A crystal with a chosen band gap, picked from crystals of space group P-6m2

Among 8 crystals of space group P-6m2, which one has a band gap of 1.79 eV, within 0.10 eV? PBE0 calculations in PySCF are run for one candidate at a time. Structures were relaxed with PBE+D3(BJ) before these calculations.

The table lists the mean atomic mass of all candidates, known beforehand.

| candidate | mean atomic mass (u) |
|---|---|
| WMoS4 | 68.0 |
| InS | 73.4 |
| AlBN2 | 16.5 |
| GaS | 50.9 |
| GaSe | 74.3 |
| WMoSe4 | 99.3 |
| InTe | 121.2 |
| AlB3N4 | 14.4 |

For crystals of space group P-6m2, earlier results indicate that the band gap is mostly smaller where the mean atomic mass is higher. The search uses this to decide which candidate to try. AlBN2 is calculated first. It gives 4.23 eV. Above the target. A higher mean atomic mass is needed, so WMoSe4 comes next, with 99.3 u. Its result is 1.94 eV. The result is above the target. InTe has a higher mean atomic mass (121.2 u) and is tried next. It gives 1.41 eV. Status: no match. Expected mean atomic mass range: 99.3 u to 121.2 u, from the results so far and the search rule. Untried candidates in this range: none. Closest result: WMoSe4, with 1.94 eV.